# The thickness of a film with (110) faces at which Mg2ZnCdO4 (P4mm) attains a chosen band gap

For Mg2ZnCdO4 (P4mm), we searched for the thickness of a film with (110) faces that brings the band gap to 0.92 eV, allowing a deviation of 0.02 eV, using PBE as implemented in GPAW 26.7.0. Runs are available at 4.4, 6.6, 8.9 and 11.1 Å and at no other settings.

Our first calculation was done at 6.6 Å. It yields 1.13 eV.

This is too high. We needed a second point to see which direction helps and chose 8.9 Å, which gives 1.08 eV.

Since the previous step had not gone far enough, we moved further in the same direction, to 11.1 Å, which gives 0.92 eV.

This is within the tolerance of the target value, so the search ends here after three runs.